The aim here is to find the pressure that gives Mg3ZnO4 (Pm-3m) a lattice parameter a of 4.15 Å, within 0.01 Å. I ran the calculations with PBEsol in VASP. The settings are limited to 0, 5, 10, 15 and 20 GPa, so any run has to use one of them.

I began with a run at 15 GPa and got 4.12 Å.

The value so far is too low. Since pressure usually shortens the lattice parameters, I moved to 10 GPa, which gave 4.15 Å.

Since this lies within the tolerance, no further runs were needed. The search took two runs in total.